Among 9 crystals of three elements, a crystal with a band gap of 1.60 eV (tolerance 0.10 eV) is sought. Each candidate is calculated separately with RPBE in Quantum ESPRESSO 7.5. The crystal structures were relaxed beforehand with PBEsol.

Each candidate is listed with its mean atomic mass, which does not need to be calculated.

```
candidate          mean atomic mass (u)
Co3MoGe4 (R3)                     70.41
AlGa2P3 (I-4m2)                   43.23
Si3SnO8 (P3)                      27.58
ZrTiSe4 (Cmmm)                    75.83
LaFe4P12 (Im-3)                   43.18
Fe2GeSn (P-6m2)                   75.76
Fe2Ni9Pt (P4/mmm)                 69.58
Zr2HfO6 (P-3m1)                   50.77
Al2GaAs3 (I-4m2)                  58.08
```

In earlier results for crystals of three elements, crystals with a higher mean atomic mass mostly had a smaller band gap, and this is used to direct the search.

The first candidate is ZrTiSe4. Its band gap is 0.00 eV.

To raise the result, Zr2HfO6 is chosen, whose mean atomic mass is lower (50.77 u). Its value is 3.55 eV.

Joining the last two results by a straight line gives a mean atomic mass of about 64.54 u for the target. The closest candidate left is Fe2Ni9Pt, at 69.58 u, which yields 0.00 eV.

From a linear estimate, the target corresponds to a mean atomic mass near 61.10 u. Al2GaAs3, with 58.08 u, is the nearest remaining choice and gives 1.38 eV.

Search terminated without result. From the results so far and the search rule, the sought crystal should have a mean atomic mass between 50.77 u and 58.08 u. None of the untried candidates falls in this interval. Closest value obtained: 1.38 eV, for Al2GaAs3.